Here's the question. At what share of Zr replaced by Al does the lattice parameter a of Zr (fcc) reach 4.516 Å, within 0.020 Å? We answer it with PBE calculations in Quantum ESPRESSO. The choices are 0, 25, 75 and 100 %. Those are the only settings we can run.

First run: 25 %. Result: 4.379 Å. That's too low. One run doesn't tell us which way to go. So we try 100 % next. It gives 4.037 Å. Wrong way. Other side, then: 0 %. There we get 4.527 Å. That is inside the tolerance. We end the search after three runs.